Runs with r2SCAN in VASP determine the pressure at which Mg6Sb3As (R-3m) has a change in volume per atom of -2.1 %, within 0.3 %. Runs are possible at 1, 2, 3 and 4 GPa only.

The search begins at 2 GPa, which yields -3.9 %. The value is too low, and a single run gives no direction, so the next run uses 1 GPa. It yields -2.1 %. This result is close enough to -2.1 %, and the search ends after two runs.